**A crystal of required maximum lasting d-shell moment, sought among crystals that contain copper**

Among 9 crystals that contain copper, one is sought whose maximum lasting d-shell moment lies within 0.02 μB of 0.48 μB. The maximum lasting d-shell moment is obtained candidate by candidate from PBEsol+DMFT calculations in w2dynamics. All structures used here had first been relaxed with r2SCAN. The DMFT results are for the paramagnetic state at 600 K. The following table gives, for each candidate, the maximum instantaneous d-shell moment as found in earlier calculations.

| candidate | structure | max. instantaneous moment of a d shell (μB) |
|---|---|---|
| AlCuO2 | R-3m | 0.4 |
| CoCuAgSn | Pmmm | 1.4 |
| Nb2Cu3 | I4/mmm | 1.8 |
| SrCu3O4 | P4/mmm | 0.9 |
| Ti2CuSb3 | P-4m2 | 1.7 |
| InCuPd2 | I4/mmm | 0.7 |
| TiTaCu | P4/nmm | 1.6 |
| CuPd2Sn | Heusler | 0.7 |
| VCu3 | P4/mmm | 2.0 |

Among crystals that contain copper, a larger maximum instantaneous d-shell moment has mostly gone with a larger maximum lasting d-shell moment in earlier results, and the choice is guided by this. For Ti2CuSb3, the first candidate, the maximum lasting d-shell moment comes out at 0.24 μB. The result falls short of the target. The next candidate is therefore VCu3, whose maximum instantaneous d-shell moment is larger at 2.0 μB, and it yields 0.48 μB. This crystal meets the target within the tolerance and is the one sought, found after two runs.